## Al4SbAsP2 (Pmm2): finding the pressure for a given lattice parameter c

Question: at which pressure does the lattice parameter c of Al4SbAsP2 (Pmm2) reach 5.501 Å, within 0.010 Å? Calculations with GFN1-xTB in tblite answer it. The set of possible settings is fixed. It consists of 0, 2, 4 and 8 GPa.

At 0 GPa, the first run gives 5.612 Å. Because pressure usually shortens the lattice parameters and the current value is too high, the next setting to try is 2 GPa. This yields 5.545 Å. By a linear estimate the target lies near 3.3 GPa. The nearest setting available is 4 GPa. Result: 5.498 Å. The tolerance is met. The search stops here.

For reference, all runs are shown below in order of execution.

\begin{tabular}{lr}
\hline
pressure (GPa) & c (Å) \\
\hline
0 & 5.612 \\
2 & 5.545 \\
4 & 5.498 \\
\hline
\end{tabular}